**Locating a crystal with a given band gap among films that contain magnesium**

The task is to find, among 14 films that contain magnesium, a crystal whose band gap is 2.51 eV to within 0.10 eV. Candidates are computed one by one with PBE in VASP 6.6.1. From earlier calculations, the candidates have these values of mean nearest-neighbour distance:

```
candidate	crystal structure	film	mean nearest-neighbour distance (Å)
MgSiN2(11-20)	R3m	9.3 Å	1.776
Mg5Ge(10-10)	R32	7.8 Å	2.833
MgZn(100)	Pmmn	4.7 Å	2.756
MgSiO3(11-20)	R-3	7.2 Å	1.777
MgCdSe2(11-20)	P3m1	4.3 Å	2.547
MgSnAs2(11-20)	–	9 Å, As at the surface	2.582
MgCuSn(110)	half-Heusler	4.4 Å	2.633
Mg3Br4F2(100)	I4/mmm	11.8 Å	2.273
Mg5ZnO6(10-10)	P31m	9.9 Å	1.950
LaMgHg2(110)	Heusler	10.5 Å	3.177
MgZn2CuO4(010)	–	8 Å, Cu at the surface	1.887
Mg2ZnCdO4(11-20)	P3m1	5.1 Å	1.956
MgCd3(0001)	P6_3/mmc	5.1 Å	3.124
Mg2ZnSnO4(001)	–	9 Å, Sn at the surface	2.115
```

Earlier results for films that contain magnesium show that those with a larger mean nearest-neighbour distance mostly have a smaller band gap. This guides the choice of the next candidate. For the first candidate, LaMgHg2(110), the calculation gives 0.00 eV. Too low. The next candidate, Mg3Br4F2(100), has a smaller mean nearest-neighbour distance (2.273 Å) and gives 3.41 eV. Fitting a straight line to the last two results gives a mean nearest-neighbour distance of about 2.512 Å for the target. The best match left is MgCdSe2(11-20), with 2.547 Å, and it gives 2.58 eV. The calculation for MgCdSe2(11-20) gives 2.58 eV, which is within the tolerance. The search took three runs.